## Finding the biaxial strain in the (100) plane that gives TiPd (Pmma) the right minimum optical phonon frequency

To settle which biaxial strain in the (100) plane yields a minimum optical phonon frequency of 81.9 cm⁻¹ for TiPd (Pmma), within 0.2 cm⁻¹, a series of HSE12 calculations was run in the unnamed code. Because runs can only be performed at -1.2, 0, +1.2 and +2.4 %, the question comes down to choosing among these settings.

The first run, at 0 %, gives 81.5 cm⁻¹. The result lies below the target. To find out which way to go, a second run is made at -1.2 %, and it gives 81.9 cm⁻¹. With that, the target of 81.9 cm⁻¹ is met within the tolerance, and two runs turned out to be enough.